To find out which strain along [001] under uniaxial stress gives ScAlO3 (Pnma) a transverse strain of 0.491 %, within 0.090 %, we carry out a series of rigid-ion Morse calculations in LAMMPS. Calculations are available only at the following settings: -3, -1.5, +1.5 and +3 %.

At -3 %, the first run gives 0.974 %. With the result too high, we can rely on a simple physical fact: a crystal that is stretched in one direction usually shrinks across it. The setting that this suggests next is -1.5 %, and it gives 0.468 %.

The result lies within the tolerance of the target value, so no further runs are needed. An interpolation between the runs places the exact value of 0.491 % at roughly -1.57 %.